The aim is to find the biaxial strain in the (0001) plane at which the maximum zone-centre phonon frequency without LO shift of MgHgS2 (R3m) reaches 341 cm⁻¹ within 1 cm⁻¹. Each run uses PBEsol in VASP. Only the settings -3, -1.5, 0, +1.5 and +3 % are available for calculation.

At 0 %, the first run yields 329 cm⁻¹.
This is below the target. Since one run gives no direction, a second is made at −3 %. The result is 349 cm⁻¹.
From a straight line through the last two results, the target lies at about −1.8 %. The next run is at −1.5 % and gives 340 cm⁻¹.
The deviation from 341 cm⁻¹ is within the tolerance. In total, the search took three runs.